## Finding the right pressure for a target volume per atom in Ta4Co6CuRh (Cm)

At which pressure does the volume per atom of Ta4Co6CuRh (Cm) come to 13.16 Å³, within 0.02 Å³? I tried to answer this with SevenNet-l3i5 calculations in SevenNet. Only the following settings could be computed: 0, 1.5, 3 and 4.5 GPa.

I began with 0 GPa, which gives 13.21 Å³. So far the value was too high. It is well established that pressure lowers the volume per atom, so the next setting to try was 1.5 GPa, and it gave 13.13 Å³. The search finishes without a match. The target of 13.16 Å³ falls between the results for the neighbouring settings 0 GPa and 1.5 GPa, yet both miss it by more than the tolerance. I would pick 1.5 GPa, at 13.13 Å³, as the closest, and a straight line between the two results crosses the target at roughly 0.9 GPa.